We seek the strain along [0001] under uniaxial stress at which ScAl2BiO6 (R3) has a minimum direct gap of 2.938 eV, to within 0.010 eV. The minimum direct gap is calculated with PBE using CP2K 2026.2. Consider only -1.6, -0.8, 0, +0.8 and +1.6 %, since runs at any other setting are not possible here.

A first calculation at +1.6 % gives 3.126 eV. The first value is too high, and it was obtained at an end of the range. Only one direction is left. Setting 0 % gives 3.037 eV. A linear estimate based on the last two runs gives about -1.78 %. At -1.6 %, the nearest available setting, the result is 2.934 eV. Since this agrees with the target 2.938 eV within the tolerance, the search stops here.